## Determination of the pressure at which HfS2 (CdI2 type) attains a target width of the top valence band

The pressure at which the width of the top valence band of HfS2 (CdI2 type) reaches 2.59 eV, within 0.04 eV, was sought by calculations at the PBE+D3(BJ) level with the unnamed code. The accessible settings are restricted to -1, 0, 0.3, 0.7, 1.5, 3, 5 and 7.5 GPa, and no runs are possible at any other value.

The search was started at 1.5 GPa. The result was 2.29 eV. With the value below the target and only one run available, a second point was required. At 0 GPa, 2.10 eV was obtained. A straight line through the last two runs reaches the target at about 3.87 GPa. The nearest available setting, 3 GPa, was used next and gave 2.40 eV. The last two results, joined by a straight line, place the target at about 4.90 GPa. At 5 GPa, the nearest setting available, 2.58 eV was obtained. The target of 2.59 eV is thus met within the tolerance, and the search is ended after four runs.